Finding the share of Cr replaced by Mo that gives CrB4 (Immm) the right mean nearest-neighbour distance

At what share of Cr replaced by Mo does CrB4 (Immm) arrive at a mean nearest-neighbour distance of 1.862 Å, give or take 0.003 Å? The search below answers this with PBEsol calculations in VASP. Because runs can only be performed at 0, 33.3, 66.7 and 100 %, the question comes down to choosing among these settings.

Starting at 66.7 %, the calculation returns 1.844 Å.

The result lies below the target. To find out which way to go, a second run is made at 33.3 %, and it gives 1.823 Å.

A linear estimate from the last two runs points to roughly 95 %, so the next run uses the nearest available setting, 100 %, and yields 1.860 Å.

That falls inside the tolerance, which brings the search to a close.